# Adjustment of the biaxial strain in the (0001) plane to reach a chosen volume per atom for MgZnO2 (R-3m)

At what biaxial strain in the (0001) plane does the volume per atom of MgZnO2 (R-3m) reach 9.61 Å³, to within 0.03 Å³? This is answered with a series of PBE calculations in SIESTA. Runs are possible at -2, -1, 0, +1 and +2 % and at no other setting.

The first run, at +1 %, gives 10.04 Å³. Because stretching a crystal usually gives it more volume and the current value is too high, the workflow selects -1 % as the next setting. It returns 9.76 Å³.

Drawing a straight line through the two most recent points suggests about -2.1 %. The closest setting that can be used is -2 %, yielding 9.61 Å³. This meets the target of 9.61 Å³ within the tolerance, which concludes the search.